Among 9 films that contain bismuth, the search looks for one whose ionisation energy comes to 4.58 eV, give or take 0.10 eV, calculating candidates one by one with PBE in VASP. What earlier calculations tell us about the band gap of the candidates is summarised in this table.

```
candidate          crystal structure    film  band gap (eV)
Bi3SbTe5Se(010)                   Cm   8.6 Å            0.9
Al4BiSbAs2(11-20)                R3m   4.3 Å            1.6
SrCa2BiP(110)                 P4/mmm   9.2 Å            0.2
NaBiTeSe(11-20)                  R3m   6.5 Å            0.6
CsBiF6(11-20)                    R-3  12.4 Å            2.9
NaBiF4(11-20)                   R-3m   4.1 Å            4.4
CePdBi(110)             half-Heusler   4.9 Å            0.2
RbBiO2(001)                     C2/c  10.1 Å            2.2
Ga5BiSb4(11-20)                  R3m   4.4 Å            0.9
```

Among films that contain bismuth, the band gap and the ionisation energy tend to rise together in earlier results, so a larger band gap points to a higher ionisation energy. This helps decide where to look. The search starts with Bi3SbTe5Se(010), which gives 4.99 eV. The value lies above the target. A smaller band gap is needed, and NaBiTeSe(11-20), with 0.6 eV, gives 4.57 eV. The result sits close enough to the target to settle the matter, and the search ends with this crystal after two runs.